# Matching a target band gap within crystals of four elements

The task is to find, among 15 crystals of four elements, one with a band gap of 5.244 eV, to within 0.200 eV. Each candidate needs its own mBJ calculation in VASP 6.6.1. All calculations use geometries relaxed beforehand with PBEsol. The table below lists the mean atomic mass of every candidate, which is already known.

| candidate | structure | mean atomic mass (u) |
|---|---|---|
| InNi2SbO6 | R3 | 45.00 |
| SiGeSn2O8 | P3 | 38.84 |
| GaInCu2S4 | I-4 | 54.98 |
| AlGa2In4As7 | C2 | 82.15 |
| Sc2GaIn3N6 | Cm | 49.01 |
| KInH2Se2 | Pm | 52.31 |
| Li2TaNbO6 | Amm2 | 38.37 |
| Sr2ZrSnO6 | Amm2 | 48.12 |
| Mg6TeSeS4 | P3 | 40.05 |
| Sr2ZrSnO6 | P4/mmm | 48.12 |
| Hf2SiSnO8 | Imm2 | 52.65 |
| Zn4Te2SeS | Amm2 | 78.47 |
| Ti2CdSnO6 | R3 | 42.28 |
| Cd4SiGeO8 | P3m1 | 48.45 |
| Zr2SiGeO8 | I-4 | 34.26 |

Past results for crystals of four elements guide the search. In these crystals a higher mean atomic mass mostly means a smaller band gap.

1. You start with Li2TaNbO6, which gives 4.451 eV.
2. Since the value falls short of the target, Zr2SiGeO8 comes next, with a lower mean atomic mass of 34.26 u. It gives 5.310 eV.

The value is close enough to 5.244 eV, so this crystal is the answer.